This section searches 13 crystals that contain tin for a maximum zone-centre phonon frequency without LO shift of 281.4 cm⁻¹ within 20.0 cm⁻¹, calculating one candidate after another with MACE-MPA-0 in MACE. Values of mean nearest-neighbour distance for the candidates, from earlier calculations:

| candidate | mean nearest-neighbour distance (Å) |
|---|---|
| Zn3Ni3Sn2 (Pmm2) | 2.5622 |
| Ba3SrSn2O8 (Amm2) | 2.2422 |
| Ba3Zr2SnO9 (P4/mmm) | 2.2826 |
| Zr6AlSnC2 (Fm-3m) | 2.4567 |
| Al2Ni7Sn2 (P-6m2) | 2.4236 |
| Si2GeSnSe8 (Pmmm) | 2.5254 |
| CuPtSn2 (Pnnm) | 2.6753 |
| Ti2GeSnO6 (P4/mmm) | 2.1139 |
| Ge2SnS3 (P4/mmm) | 2.7188 |
| LaFePtSn2 (I-4m2) | 2.7995 |
| InCu6Sn (P-6m2) | 2.6370 |
| TiSnTe (P3m1) | 2.7776 |
| Si2Ge5Sn3 (R3m) | 2.5171 |

Among crystals that contain tin, a larger mean nearest-neighbour distance has in earlier results mostly gone with a lower maximum zone-centre phonon frequency without LO shift. The choice of candidates follows this rule. Calculation begins with InCu6Sn, which gives 196.3 cm⁻¹. Since the value lies below the target, Zn3Ni3Sn2 is chosen for its smaller mean nearest-neighbour distance of 2.5622 Å. It yields 199.3 cm⁻¹. The value is below the target, which calls for a smaller mean nearest-neighbour distance. Zr6AlSnC2, at 2.4567 Å, gives 409.8 cm⁻¹. From a straight line through the two latest results, the mean nearest-neighbour distance sought is about 2.5211 Å, so Si2Ge5Sn3, whose mean nearest-neighbour distance of 2.5171 Å is nearest among those remaining, is calculated next. It gives 377.4 cm⁻¹. Too high. Next: Si2GeSnSe8, with a larger mean nearest-neighbour distance (2.5254 Å). Result: 261.6 cm⁻¹. With this result the crystal matches the target of 281.4 cm⁻¹ within the tolerance, and the search stops.